# Tuning the minimum direct gap of MgZn2O3 (P6_3mc) through the pressure

To find the pressure at which MgZn2O3 (P6_3mc) attains a minimum direct gap of 1.678 eV, within 0.009 eV, we performed a series of PW91 calculations with SIESTA 5.4.2. Since runs are possible only at 0, 3, 6 and 12 GPa, the answer is restricted to these values.

An initial calculation at 0 GPa yields 1.492 eV. With the first run at the edge of the range giving too low a value, the search could continue in one direction only, and the run at 6 GPa then gave 1.593 eV. The straight line defined by the last two results crosses the target at approximately 11.0 GPa, so the next run was made at 12 GPa, the nearest available setting. It yields 1.682 eV. This is close enough to the target of 1.678 eV to fall within the tolerance, which ended the search.